Search among crystals of space group Imm2 that contain phosphorus for a given maximum zone-centre phonon frequency without LO shift

Sought: which of 14 crystals of space group Imm2 that contain phosphorus has a maximum zone-centre phonon frequency without LO shift of 307 cm⁻¹, within 5 cm⁻¹. The maximum zone-centre phonon frequency without LO shift is calculated with PBE in VASP, one candidate at a time. Known volume per atom of the candidates, from previous calculations:

| candidate | volume per atom (Å³) |
|---|---|
| Ga3SbAsP | 24.7 |
| Al3SbAsP | 24.6 |
| GaIn2P3 | 24.5 |
| AlGa2AsP2 | 21.7 |
| TaVP2 | 14.7 |
| Ga2In3As2P3 | 25.3 |
| Ga5SbP4 | 22.4 |
| Al4GaAs2P3 | 21.9 |
| In3SbAsP | 30.7 |
| Nb2AsP | 16.8 |
| AlGa2As2P | 22.7 |
| B3PN2 | 7.8 |
| Al2Ga3AsP4 | 21.4 |
| GaIn4As3P2 | 27.1 |

Earlier results for crystals of space group Imm2 that contain phosphorus show that those with a larger volume per atom mostly have a lower maximum zone-centre phonon frequency without LO shift. This was used to guide the choice.

The first candidate is TaVP2, with a maximum zone-centre phonon frequency without LO shift of 397 cm⁻¹.

The result is too high, so a crystal with a larger volume per atom is taken next: Nb2AsP, with 16.8 Å³. It gives 367 cm⁻¹.

A straight line through the last two points meets the target at a volume per atom of about 21.0 Å³. Al2Ga3AsP4 is taken as nearest, at 21.4 Å³, and gives 431 cm⁻¹.

Against the rule of thumb, Al2Ga3AsP4 moved the result away from the target. Clearly the volume per atom is not the only factor, and the search goes on. To bring the result down, Ga2In3As2P3 is calculated next, with a larger volume per atom of 25.3 Å³. It gives 329 cm⁻¹.

A straight line through the last two results puts the target at a volume per atom of about 26.1 Å³. Of those left, GaIn4As3P2 comes nearest (27.1 Å³) and gives 305 cm⁻¹.

With this, a crystal matching the target of 307 cm⁻¹ is identified. The search ends here.